At which biaxial strain in the (100) plane does the effective hole mass of SiBr4 (P2_1/c) come to 2.42 mₑ? The tolerance is 0.02 mₑ. To answer this, I ran r2SCAN+D3(BJ) calculations in VASP. We were limited to runs at 0, +0.5, +1 and +1.5 %.

I started at 0 %. This gives 2.52 mₑ.

A value above the target at the end of the range leaves only one direction open. The run with +0.5 % comes next and gives 2.42 mₑ. This value is close enough to 2.42 mₑ. No further runs are needed.